Screening crystals of space group R3m for a given effective hole mass

Among 12 crystals of space group R3m, one with an effective hole mass of 1.354 mₑ within 0.050 mₑ is sought. Each candidate is calculated separately using PBE in VASP. For each candidate, the minimum direct gap is already known from earlier calculations and is shown in the table.

```
candidate    minimum direct gap (eV)
BaSrZr2O6                        3.2
BaPbSeS                          1.7
SiSn                             0.4
Al4GaSb2As3                      0.3
HfTiPb2O6                        2.8
Ga7AsP6                          1.2
ScZnInO4                         1.7
Al3Ga2As4P                       0.9
ScTlTeSe                         0.9
LiSbTe2                          0.7
Mg3Cd2TeS4                       0.4
Ga7As2P5                         1.0
```

The choice was guided by earlier results for crystals of space group R3m, in which a larger minimum direct gap mostly comes with a larger effective hole mass. For the first candidate, ScTlTeSe, the result is 0.222 mₑ. Too low a value calls for a larger minimum direct gap. The next candidate, HfTiPb2O6 with 2.8 eV, gives 0.670 mₑ. Since the value is too low, the next candidate should have a larger minimum direct gap. BaSrZr2O6 (3.2 eV) is chosen and gives 1.348 mₑ. The result matches the target of 1.354 mₑ, so this is the crystal sought. The search took three runs.